**Ni8Si7Ge (Pm): adjusting the share of Ni replaced by Pt to obtain a set lattice parameter c**

This search looked for the share of Ni replaced by Pt that gave Ni8Si7Ge (Pm) a lattice parameter c of 11.7134 Å, within 0.0400 Å. The lattice parameter c was calculated with PBE, using the unnamed code. The only settings at which runs could be carried out were 0, 37.5, 62.5, 87.5 and 100 %.

I started at 62.5 %, which gave 11.8589 Å. The value was above the target. Since one run could not show the direction, a second run was made at 100 %, which gave 12.0621 Å. A straight line through the last two runs reached the target at about 36 %. The nearest available setting was 37.5 %, which gave 11.7266 Å. Since this lay within the tolerance, no further runs were needed, and three runs had been made in total.